Target: minimum direct gap of 1.74 eV, within 0.07 eV, among 14 crystals of space group R3m that contain sulfur. Method vdW-DF-cx, program SIESTA, one candidate per run.

Candidates and their mean atomic masses, known in advance:

| candidate | mean atomic mass (u) |
|---|---|
| MgBe3Te2S2 | 46.33 |
| HgPbS2 | 117.98 |
| WTeS | 114.50 |
| Mg5Zn3Se7S | 56.41 |
| MgZnSeS | 50.18 |
| Zn2In2S5 | 57.86 |
| Zn5SeS4 | 53.41 |
| Zn2SeS | 60.45 |
| ZnCdSeS | 72.21 |
| Be3HgTe2S2 | 68.37 |
| MoTeS | 85.20 |
| BiSbS3 | 85.38 |
| Tl3AsS3 | 112.03 |
| ZnPbSeS | 95.90 |

Earlier results for crystals of space group R3m that contain sulfur show that those with a higher mean atomic mass mostly have a smaller minimum direct gap. This trend, which holds for crystals of space group R3m that contain sulfur, was used to guide the choice.

The first candidate is Zn2SeS. Its minimum direct gap comes out as 1.59 eV.

To raise the value, Zn5SeS4 is calculated (mean atomic mass 53.41 u, lower): 1.75 eV.

The crystal sought is therefore this one. No further candidates were examined.